Adjusting pressure to reach a chosen band gap in Al2O3 (corundum)

The question was at which pressure the band gap of Al2O3 (corundum) came to 6.17 eV, within 0.02 eV. This was answered by PBEsol calculations in the unnamed code. Runs were possible only at -2, -1, 0, 0.9, 2.1, 4.5, 9, 15, 22.5 and 30 GPa.

The first run, at 22.5 GPa, gave 7.00 eV. Since the value was too high and one run gave no direction, the next run was placed at 2.1 GPa. Result: 6.13 eV.

Between 2.1 GPa and 22.5 GPa the result crossed the target, so 9 GPa was tried next, giving 6.45 eV. Since the target fell between the runs at 2.1 GPa and 9 GPa, a run at 4.5 GPa was made next. Result: 6.24 eV. Neither 2.1 GPa nor 4.5 GPa gave a result within the tolerance, although the target of 6.17 eV fell between them and no setting lay between the two. The nearest result was 6.13 eV, from 2.1 GPa. Interpolating linearly between them gave an estimate of about 2.97 GPa.

Each run described above is listed here in the order it was done.

| pressure (GPa) | band gap (eV) |
|---|---|
| 22.5 | 7.00 |
| 2.1 | 6.13 |
| 9 | 6.45 |
| 4.5 | 6.24 |